### Dependence of the mean nearest-neighbour distance of PdPtSiGe (Pm) on pressure

For PdPtSiGe (Pm), the pressure was sought at which the mean nearest-neighbour distance equals 2.4783 Å to within 0.0020 Å, using UPET with PET-OMat-S. Only the settings 0, 2.5, 5 and 10 GPa can be used for the runs.

The first setting tested was 0 GPa, giving 2.4823 Å.

It is known that pressure usually brings the atoms closer together. Because the current value is too high, 2.5 GPa was chosen next, and it yielded 2.4745 Å. Neither 0 GPa nor 2.5 GPa gives a result within the tolerance of the target, although 2.4783 Å lies between the two. No further settings are available between them. The best result is 2.4745 Å, obtained with 2.5 GPa, and the target corresponds to about 1.3 GPa on a straight line between the two results.